This search finds the pressure for which the Fermi velocity of MoN (NiAs type) equals 6.862 ×10⁵ m/s within 0.010 ×10⁵ m/s. Calculations: optB86b-vdW, VASP. Calculations exist for 0, 2.5, 5, 7.5 and 10 GPa and for no other settings.

The first run, at 0 GPa, gives 6.811 ×10⁵ m/s. After a first run at the end of the range that came out too low, only one direction is left. 5 GPa gives 6.909 ×10⁵ m/s. The linear estimate is about 2.6 GPa. We use 2.5 GPa, the nearest setting, and obtain 6.861 ×10⁵ m/s. This lies within the tolerance of the target. The search took three runs.